Which of 13 crystals that contain zinc has a band gap of 2.98 eV, within 0.10 eV? To find out, we calculate the band gap with HSE06 in VASP, one candidate at a time. Earlier calculations already give the volume per atom of each candidate, as listed in the following table.

| candidate | structure | volume per atom (Å³) |
|---|---|---|
| ZnBeGeSnP4 | I-4 | 19.94 |
| MgZnO2 | P4/nmm | 9.56 |
| MgZnC2N4 | I2_12_12_1 | 13.76 |
| ZnBeO2 | I-42d | 9.04 |
| ZnAl4As4S | R3m | 22.34 |
| ZnBeS2 | Pmc2_1 | 16.95 |
| ZnGeSb2 | I-42d | 28.63 |
| BaZnO2 | R-3m | 22.32 |
| MgZnS2 | R-3m | 23.02 |
| Mg2ZnCdTe4 | Cm | 32.89 |
| ZnBeSe2 | Pmc2_1 | 19.92 |
| Zn2SiO4 | I-42d | 11.46 |
| ZnSnO3 | I4/mcm | 11.71 |

For crystals that contain zinc, earlier results show that the volume per atom and the band gap mostly move in opposite directions, so that a larger volume per atom goes with a smaller band gap. We used this trend to pick the next candidate.

The calculation for BaZnO2, the first candidate, gives 3.85 eV.

The result is above the target. Following the rule of thumb, we turn to a larger volume per atom and try ZnGeSb2 (28.63 Å³), which gives 0.49 eV.

A linear estimate from the last two results points to a volume per atom of roughly 23.95 Å³. Among the crystals not yet calculated, MgZnS2 is nearest at 23.02 Å³, and we obtain 2.97 eV.

That matches the target of 2.98 eV, and so this crystal is the one sought. The search took three runs in total.